Al3Pt2 (P-3m1): volume per atom against pressure

At which pressure does the volume per atom of Al3Pt2 (P-3m1) reach 14.9 Å³, within 0.1 Å³? Calculations with PBE in VASP 6.6.1 answer this. The runs are limited to 0, 5, 10 and 20 GPa.

We start at 0 GPa. The result is 16.3 Å³.

The value so far is too high. We know that pressure lowers the volume per atom. This points to 10 GPa as the next setting. It gives 15.4 Å³.

A linear estimate from the last two runs points to about 15.6 GPa. We run at 20 GPa, the closest setting available. The result is 14.7 Å³.

Neither 10 GPa nor 20 GPa gives a result within the tolerance. Their results lie on either side of 14.9 Å³. Of the two, 20 GPa comes closer, with 14.7 Å³. A straight line through both results meets the target at about 17.1 GPa.

The runs appear below in the order in which they were carried out.

```
pressure (GPa)  volume per atom (Å³)
0                               16.3
10                              15.4
20                              14.7
```